## A search through crystals with the rock-salt structure for a wanted value of volume per atom

We look for a crystal with a volume per atom of 28.25 Å³, give or take 0.70 Å³, among 8 crystals with the rock-salt structure. The calculations use PBE in VASP and are done for one candidate at a time. We already know the mean atomic mass of all candidates:

```
candidate  mean atomic mass (u)
PC                        21.49
YbAs                     123.99
CsHf                     155.70
NaAl                      24.99
LaBi                     173.94
LaSb                     130.34
PbB                      109.00
LaAs                     106.92
```

We can be guided by a trend seen before in crystals with the rock-salt structure: those with a higher mean atomic mass mostly have a larger volume per atom.

For the first candidate, LaBi, we obtain a volume per atom of 36.87 Å³. The result is above the target. The next candidate should have a lower mean atomic mass, so we take LaSb (130.34 u) and obtain 35.13 Å³. Too high. We therefore choose LaAs, whose mean atomic mass is lower (106.92 u), and find 29.69 Å³. We are above the target, so we move to NaAl, with a lower mean atomic mass of 24.99 u. Its result is 28.62 Å³. This is the crystal we were looking for, so the search ends after four runs.